Question: which of the 8 crystals that contain zirconium has a static permittivity of 32.71, within 0.80? The static permittivity is calculated with r2SCAN+D3(BJ) in the unnamed code, one candidate at a time.

Earlier calculations give the following values of band gap for the candidates.

| candidate | structure | band gap (eV) |
|---|---|---|
| ZrO2 | I4_1/amd | 4.5 |
| Sr2ZrPdO6 | Fm-3m | 1.8 |
| ZrSiO4 | I4_1/amd | 5.3 |
| Zr2SiGeO8 | I-4m2 | 5.3 |
| ZrGeO4 | I4_1/amd | 5.2 |
| BaSrZrPdO6 | F-43m | 1.6 |
| Ba2ZrPdO6 | Fm-3m | 1.5 |
| Zr3HfO8 | P-42m | 4.7 |

Earlier results for crystals that contain zirconium show that those with a larger band gap mostly have a lower static permittivity. This guides the choice among the candidates.

For Zr3HfO8, the first candidate, the static permittivity is 56.10.

Too high, so a crystal with a larger band gap is next: ZrSiO4, with band gap 5.3 eV. It gives 12.18.

Estimate (straight line, last two results): band gap of 5.0 eV. Remaining candidate closest to it: ZrGeO4, 5.2 eV. Result: 14.37.

After three runs, the search ends without a match. The results and the search rule place the required band gap between 4.7 eV and 5.2 eV, and none of the untried candidates falls in that range. The nearest value obtained is ZrGeO4's, 14.37.